**Search for a prescribed surface energy among films with (110) faces that contain silicon**

The target is a surface energy of 1.62 J/m² within 0.07 J/m². Candidates are 8 films with (110) faces that contain silicon, calculated successively with PBE in Quantum ESPRESSO 7.5.

Earlier calculations give the mean nearest-neighbour distance of each candidate:

| candidate | crystal structure | film | mean nearest-neighbour distance (Å) |
|---|---|---|---|
| SiS2(110) | I-42d | 6.0 Å | 2.06 |
| WSi2(110) | I4/mmm | 11.4 Å | 2.55 |
| RuSi(110) | CsCl type | 10.4 Å | 2.49 |
| WSiGe(110) | I4mm | 9.3 Å | 2.56 |
| TiSiGe(110) | F222 | 6.4 Å | 2.48 |
| PdPtSi(110) | half-Heusler | 10.1 Å | 2.45 |
| TiSiO4(110) | I4_1md | 6.6 Å | 1.77 |
| Mn2RuSi(110) | F-43m | 4.1 Å | 2.49 |

Among films with (110) faces that contain silicon, a larger mean nearest-neighbour distance has mostly gone with a higher surface energy in earlier results, and this guides the search.

SiS2(110) is tried first, with a surface energy of 0.56 J/m². Too low. A larger mean nearest-neighbour distance is needed, so RuSi(110) (mean nearest-neighbour distance 2.49 Å) is calculated, giving 1.62 J/m². This crystal fulfils the requirement, and the search is complete after two runs.